Among 9 crystals that contain hafnium, I looked for one with a shear modulus of 101.2 GPa, within 5.0 GPa. I calculated the shear modulus with PBEsol in VASP, one candidate at a time.

The table below lists the volume per atom of each candidate, taken from earlier calculations.

```
candidate  structure  volume per atom (Å³)
Zr2HfN3       I4/mmm                11.651
HfTiPb2O6        R3m                13.105
HfVFe2       Heusler                13.112
CaHfN2        P4/nmm                15.435
HfAlAu2      Heusler                17.418
ZrHfS4         I-4m2                22.743
ZrHfN2          R-3m                11.571
Ba2HfPbO6     P4/mmm                14.992
HfTiSe4       P2_1/m                21.046
```

I chose candidates using a trend from earlier results for crystals that contain hafnium. Within this group, a larger volume per atom is mostly accompanied by a lower shear modulus.

The first candidate was HfTiPb2O6. Its shear modulus came out as 44.0 GPa. To bring the value up, I turned to a crystal with a smaller volume per atom. That was ZrHfN2, at 11.571 Å³, which gave 165.9 GPa. That is too high, so I moved to a crystal with a larger volume per atom: Zr2HfN3, at 11.651 Å³. It gave 164.7 GPa. The search ended with no crystal found. From the rule I followed and the values collected so far, I expected the volume per atom of the wanted crystal to fall between 11.651 Å³ and 13.105 Å³. No candidate left untried has a volume per atom in that interval. Of the crystals I did compute, HfTiPb2O6 came closest, with 44.0 GPa.